The target is a lattice parameter a of 8.18 Å for Ba2FePbO6 (Fm-3m), within 0.01 Å, and the variable to adjust is the pressure. Each run was a calculation with TM in VASP 6.6.1. For this part of the report, the only settings that could be modelled were 0, 3, 6, 9 and 12 GPa.

The search began with a run at 0 GPa, giving 8.24 Å. It is known that pressure usually shortens the lattice parameters. As the result up to this point was too high, this pointed towards 3 GPa, which gave 8.18 Å. This is within the tolerance, so the search ended here.